Search over strain along [001] under uniaxial stress for a target uniaxial stress of CoNiCu4Sn2 (Amm2)

For CoNiCu4Sn2 (Amm2), the question is which strain along [001] under uniaxial stress gives a uniaxial stress of 2.607 GPa within 0.300 GPa. Each run is a PBE calculation in GPAW. The entries for this crystal cover -2.4, -1.2, +1.2 and +2.4 % and no other settings.

At -1.2 %, the starting point, the result is -1.583 GPa.
The current result is too low, and more stretching needs more tensile stress. The search therefore moves to +1.2 %. This gives 1.434 GPa.
The last two results, joined by a straight line, point to about +2.1 %. At +2.4 %, the nearest setting, the result is 2.725 GPa.
With this run the target of 2.607 GPa is reached within the tolerance, after three runs in all.

The runs described above appear in the following table in order of execution.

```
strain (%)	uniaxial stress (GPa)
-1.2	-1.583
1.2	1.434
2.4	2.725
```